For Nb4AsP3 (Cm), the share of Nb replaced by Ta is varied until the formation energy comes to -0.982 eV/atom within 0.005 eV/atom. Method: r2SCAN, program: GPAW 26.7.0. Runs are possible only at the following settings: 0, 25, 50, 75 and 100 %.

At 75 %, -0.952 eV/atom is obtained. Too high, but one run does not show which way to go. At 25 %, -1.006 eV/atom is obtained.

By a straight line through the two latest results, the target lies at about 47 %. The run at 50 %, nearest to it, gives -0.980 eV/atom. This meets the target: 50 %, with -0.980 eV/atom, after three runs.